Selecting from films with (100) faces by density of states near the Fermi level

This brief records a search among 15 films with (100) faces for a density of states near the Fermi level of 0.29 states/eV per atom (tolerance 0.04 states/eV per atom). Each candidate is calculated in turn with the unnamed plane-wave code at the r2SCAN level. Previous calculations give the following mean nearest-neighbour distances for the candidates.

| candidate | crystal structure | film | mean nearest-neighbour distance (Å) |
|---|---|---|---|
| PtRu3(100) | Imm2 | 5.4 Å | 2.51 |
| Li7Sn2(100) | Cmmm | 9.7 Å | 2.71 |
| Y2BiO2(100) | I4/mmm | 7.8 Å | 2.36 |
| TaPd8(100) | I4/mmm | 4.1 Å | 2.65 |
| WO2(100) | rutile | 10.0 Å | 1.92 |
| TiGe2(100) | Fddd | 4.9 Å | 2.42 |
| ThNi(100) | Pnma | 20.8 Å | 2.77 |
| MgPd2Pt5(100) | I4/mmm | 9.7 Å | 2.72 |
| NiPdSi2(100) | Pmn2_1 | 10.2 Å | 2.30 |
| HfCoNiSi2(100) | I-4m2 | 3.7 Å | 2.23 |
| Nb3W3S2O10(100) | – | 10 Å, S at the surface | 2.03 |
| TlCu2Se2(100) | I4/mmm | 7.6 Å | 2.55 |
| NiCu5(100) | C2/m | 18.4 Å | 2.49 |
| TiTa2Si2(100) | P4/mbm | 9.9 Å | 2.51 |
| Ti2In5(100) | P4/mbm | 5.0 Å | 2.86 |

The selection is guided by a trend seen in earlier results for films with (100) faces: those with a larger mean nearest-neighbour distance tend to have a higher density of states near the Fermi level.

1. For the first candidate, HfCoNiSi2(100), the density of states near the Fermi level comes out as 0.54 states/eV per atom.
2. Since the value exceeds the target, the next candidate has a smaller mean nearest-neighbour distance. This is Nb3W3S2O10(100) (2.03 Å), which yields 0.49 states/eV per atom.
3. Being too high, the last result points to a smaller mean nearest-neighbour distance. WO2(100), with 1.92 Å, is calculated next and gives 0.30 states/eV per atom.

This is the crystal that was sought, and the search ends here.